Aim of this experiment: find the biaxial strain in the (0001) plane that brings the volume per atom of GaAlN2 (P3m1) to 11.07 Å³ (tolerance 0.02 Å³). Method: PBEsol, as implemented in Quantum ESPRESSO 7.5. In this protocol, the allowed settings are fixed to -1, -0.5, 0, +0.5 and +1 %. Intermediate settings cannot be run.

Run 1 is made at 0 %. Result: 10.94 Å³. Known from physics: stretching a crystal usually gives it more volume. With the current value too low, the search moves to +0.5 % and obtains 11.02 Å³. The last two runs, joined by a straight line, point to roughly +0.81 %. At +1 %, the nearest setting available, the result is 11.10 Å³. No available setting meets the tolerance. The target of 11.07 Å³ falls between the results for the neighbouring settings +0.5 % and +1 %, yet both miss it by too much. Closest is +1 %, which gave 11.10 Å³. Interpolating linearly between the two results, the target would be reached at about +0.81 %.